**Setting the band gap of TiO2 (Pnma) by strain along [010] under uniaxial stress**

We looked for the strain along [010] under uniaxial stress that brings the band gap of TiO2 (Pnma) to 4.13 eV (tolerance 0.01 eV), calculating with HSE06 in the unnamed plane-wave code. Only -1.5, 0, +1.5 and +3 % can be used as settings for the runs.

The first run, at +3 %, gives 4.04 eV. Starting from an extreme setting gave a value below the target. That leaves only the settings on one side, and +1.5 % comes next, at 4.08 eV.

From the last two runs, a linear estimate gives roughly -0.4 %. The run at 0 %, the closest available, yields 4.13 eV. Close enough to 4.13 eV, so the search is complete.